Calculations with PBE+D3(BJ) in VASP 6.6.1 are used to determine the pressure at which the minimum direct gap of W3MoS8 (P-6m2) comes to 1.565 eV, within a tolerance of 0.009 eV. A run is possible at each of 0, 2, 4 and 8 GPa, and these are the only settings we can use.

A first calculation at 0 GPa returns 1.495 eV.

The first run already used a setting at one end of the available range, and its value came out too low. Only settings on one side of it are therefore left to try, so the search moves on to 4 GPa, which gives 1.582 eV.

The results at 0 GPa and 4 GPa fall on either side of the target. A run at 2 GPa, in between, yields 1.539 eV.

In the end, no setting qualifies. The target of 1.565 eV falls between the results for the adjacent settings 2 GPa and 4 GPa, and both lie outside the tolerance. The closest result belongs to 4 GPa, namely 1.582 eV, and linear interpolation between the two indicates that the target would be met at about 3.2 GPa.